Search over 9 crystals of two elements for a maximum zone-centre phonon frequency without LO shift of 159.35 cm⁻¹, within 10.00 cm⁻¹. Method: rev-vdW-DF2. Program: CP2K. One candidate per run. From earlier calculations, the candidates have the following values of volume per atom.

| candidate | structure | volume per atom (Å³) |
|---|---|---|
| CaSe | rock salt | 25.9 |
| CdO | wurtzite | 16.9 |
| InSn | Cmme | 28.7 |
| HgTe | P3_221 | 32.1 |
| VC | P6_3/mmc | 10.5 |
| HgS | P3_221 | 24.4 |
| ZnPt3 | Cu3Au type | 15.0 |
| Pt2W | I4/mmm | 15.6 |
| HgSe | P3_221 | 26.8 |

For crystals of two elements, earlier results indicate that the maximum zone-centre phonon frequency without LO shift is mostly lower where the volume per atom is larger. The search uses this to decide which candidate to try. First candidate: VC, with 723.47 cm⁻¹. Above the target. A larger volume per atom is needed, so HgTe comes next, with 32.1 Å³. Its result is 158.95 cm⁻¹. This is the crystal searched for. The search ends.